## Identification of a crystal with a specified band gap among crystals that contain selenium

The search concerns which of 12 crystals that contain selenium has a band gap of 1.79 eV to within 0.05 eV. Candidates are evaluated one by one using r2SCAN+D3(BJ) in GPAW 26.7.0.

Below, the candidates are given with the mean nearest-neighbour distance known from earlier calculations.

| candidate | structure | mean nearest-neighbour distance (Å) |
|---|---|---|
| Sn2Se3S | Pc | 2.641 |
| CdSe | WC type | 2.859 |
| W2Se3S | C2/m | 2.465 |
| AlCd2AgSe4 | I-42m | 2.485 |
| Ga6In2Se5S3 | P3m1 | 2.458 |
| GaSbTeSe2 | P3m1 | 2.760 |
| GaIn2Se4 | P3m1 | 2.564 |
| GaSe | zinc blende | 2.628 |
| Mo2SeS3 | P2_1/m | 2.419 |
| Ga4SeS3 | P3m1 | 2.367 |
| GaCuSe2 | I-42d | 2.404 |
| In2SeS | P-6m2 | 2.579 |

In previous results for crystals that contain selenium, the mean nearest-neighbour distance and the band gap tend to move in opposite directions, so a larger mean nearest-neighbour distance is taken to indicate a smaller band gap when candidates are selected.

For GaSbTeSe2, chosen as the starting candidate, the band gap is found to be 0.00 eV. As the result is too low, Ga4SeS3 is calculated next, its mean nearest-neighbour distance of 2.367 Å being smaller. It yields 1.79 eV. This result is within the tolerance, so this crystal was identified as the one sought.